A crystal with a chosen maximum atomic spin moment among crystals that contain manganese

The task is to find, among 15 crystals that contain manganese, a crystal whose maximum atomic spin moment is 0.678 μB within 0.100 μB. Calculations with PBEsol+SOC in VASP 6.6.1 treat one candidate after another. Before these calculations, the crystal structures had been relaxed with PBEsol. For each candidate, the density of states near the Fermi level is already known from previous calculations:

```
candidate          DOS within 0.2 eV of the Fermi level (states/eV per atom)
MnAu2Sn (Heusler)                                                      0.335
MnZnNiRh (Pmmm)                                                        0.468
Mn3ZnGe2 (P6/mmm)                                                      0.997
MnZn2 (P4/mmm)                                                         0.770
MnNiGe (P6_3/mmc)                                                      0.666
MnFe (R-3m)                                                            1.598
Mn4Co3Ni (P4/mmm)                                                      0.865
Mn4Co3Pd (P4/mmm)                                                      0.782
Mn2CdCo (F-43m)                                                        0.985
Mn3Ge (Pm-3n)                                                          1.497
RbMnP (P4/nmm)                                                         0.824
Mn3N2 (I4/mmm)                                                         0.709
CaMn2P2 (P-3m1)                                                        0.662
LaMnPO (P4/nmm)                                                        0.573
Mn3Ga (P6_3/mmc)                                                       1.504
```

The choice of candidate follows a pattern seen earlier for crystals that contain manganese. Where the density of states near the Fermi level is higher, the maximum atomic spin moment is mostly smaller.

1. Starting with LaMnPO, we obtain a maximum atomic spin moment of 1.275 μB.
2. The result is above the target. We turn to MnZn2, whose density of states near the Fermi level is higher at 0.770 states/eV per atom, and obtain 2.784 μB.
3. The calculation for MnZn2 moved away from the target. The density of states near the Fermi level is therefore not the only guide, but the search goes on. To lower the result, we choose Mn3Ge, whose density of states near the Fermi level of 1.497 states/eV per atom is higher. The calculation gives 0.684 μB.

This result lies within the tolerance, which identifies the crystal being searched for.